Search of crystals that contain ruthenium for a given elastic constant C12

Search across 15 crystals that contain ruthenium. Target elastic constant C12: 123 GPa ± 3 GPa. Each candidate is run with PBE in GPAW 26.7.0. For each candidate, formation energy is already known from earlier calculations:

| candidate | structure | formation energy (eV/atom) |
|---|---|---|
| Al2CoRu | P4/mmm | -0.598 |
| NbCoRu2 | P4/mmm | -0.150 |
| Al2CoRu | Heusler | -0.618 |
| RuSi | CsCl type | -0.601 |
| CoRu2Sn | Heusler | 0.161 |
| TiRu | CsCl type | -0.733 |
| LiCrRu2 | Heusler | 0.109 |
| LiTaRu2 | Heusler | -0.168 |
| RuWSi2 | Heusler | -0.135 |
| BaRuO3 | cubic perovskite | -1.719 |
| Ru2SiGe | Heusler | -0.397 |
| Cu2Ru | antifluorite | 0.885 |
| TiAlRu2 | Heusler | -0.725 |
| VRu | CsCl type | -0.213 |
| LiRu2W | Heusler | -0.030 |

Earlier results for crystals that contain ruthenium show that a higher formation energy mostly comes with a higher elastic constant C12. This guides the choice of candidate.

First candidate: Ru2SiGe. Elastic constant C12: 128 GPa.

Result too high. Next candidate Al2CoRu (P4/mmm), formation energy -0.598 eV/atom, lower than before. Result 126 GPa.

That matches the target of 123 GPa, so this crystal is the answer. Search closed after two runs.